Find the biaxial strain in the (001) plane at which PbTe (rock salt) has a band gap of 0.68 eV, within 0.02 eV. The runs use PW91 in FLEUR MaX-R8.1. The geometries come from an earlier relaxation with another method, PBEsol. Only the settings -1.5, 0, +1.5 and +3 % can be used for runs.

The first run, at 0 %, gives 0.71 eV. This is too high, and one run cannot show which way to go, so a second run is made at -1.5 %. It gives 0.63 eV. Between -1.5 % and 0 % the result passes 0.68 eV, but no available setting lies within the tolerance. Best: 0 %, giving 0.71 eV. A straight line through the two results gives about -0.6 % for 0.68 eV.